I search for the pressure that brings the lattice parameter a of B2AsN (P-4m2) to 2.9603 Å ± 0.0020 Å, calculating with r2SCAN in GPAW. Runs are available at 0, 3, 6 and 9 GPa and at no other settings.

Starting at 3 GPa, I get 2.9750 Å.

Result so far: too high. It is known that pressure usually shortens the lattice parameters, which points to 6 GPa. That run gives 2.9609 Å.

It matches the target of 2.9603 Å within the tolerance. Search complete.